A chosen volume per atom sought among crystals that contain zinc

Which of 10 crystals that contain zinc has a volume per atom of 25.45 Å³ within 0.50 Å³? Volume per atom is calculated one candidate at a time with MACE-MPA-0 in MACE.

Each candidate with its mean atomic mass, known beforehand:

\begin{tabular}{lrr}
\hline
candidate & structure & mean atomic mass (u) \\
\hline
ZnHg3S4 & P-43m & 99.4 \\
ZnAl2Se4 & I-4 & 62.2 \\
MgZnSn2O6 & Cm & 42.3 \\
Mg6ZnSnSe8 & C2/m & 60.1 \\
ZnCdGeO4 & Pmma & 44.9 \\
MgZnO2 & Pmmm & 30.4 \\
ZnNiPCl & I-4m2 & 47.6 \\
TaZn2 & Cmmm & 103.9 \\
ZnRe & CsCl type & 125.8 \\
Cs4ZnAsP & R3m & 100.4 \\
\hline
\end{tabular}

In earlier results for crystals that contain zinc, mean atomic masses and volumes per atom mostly rise together: a higher mean atomic mass usually means a larger volume per atom. This guides the choice. Candidate 1 is Cs4ZnAsP, with a volume per atom of 44.91 Å³. Above the target, so a lower mean atomic mass is tried next. MgZnSn2O6, at 42.3 u, gives 12.83 Å³. Linear estimate for mean atomic mass: about 65.2 u. Next ZnAl2Se4, the nearest remaining at 62.2 u: 24.91 Å³. Since the result falls short, the next pick has a higher mean atomic mass: ZnHg3S4 at 99.4 u, yielding 25.18 Å³. Close enough to 25.45 Å³, so this is the crystal sought.